Which of 9 crystals of four elements has an effective hole mass of 0.225 mₑ, within 0.010 mₑ? To find out, the effective hole mass is calculated with PBE+D4 in CP2K 2026.2, one candidate at a time. Earlier calculations give the band gap of each candidate, as listed below.

| candidate | band gap (eV) |
|---|---|
| Mg4ZnCd3Te8 (R3m) | 1.17 |
| Al2Ga2As3P (Cm) | 1.06 |
| AlGa2Sb2P (I-4m2) | 0.48 |
| SrZnPF (P4/nmm) | 0.88 |
| Al3GaInSb5 (Cm) | 0.68 |
| Cd10Te8SeS (Pm) | 0.34 |
| AlGa2InP4 (P-4m2) | 1.41 |
| MgZn3CdS5 (R3m) | 1.65 |
| ZnCd3Te2Se2 (Cmm2) | 0.50 |

Earlier results for crystals of four elements show that those with a larger band gap mostly have a larger effective hole mass. This guides the choice of the next candidate.

The first candidate is Cd10Te8SeS, with an effective hole mass of 0.135 mₑ.

The result lies below the target. We move to a crystal with a larger band gap, Al3GaInSb5 (0.68 eV), and get 0.123 mₑ.

The value for Al3GaInSb5 moves the wrong way, showing that more than band gap matters. The search carries on. Since the result is too low, the search turns to Al2Ga2As3P, whose band gap is larger at 1.06 eV. Its result is 0.184 mₑ.

The last two results, taken along a straight line, suggest a band gap of about 1.32 eV. Among the remaining candidates, AlGa2InP4 with 1.41 eV lies closest. Its result is 0.231 mₑ.

That matches the target of 0.225 mₑ within the tolerance, so the search ends with this crystal.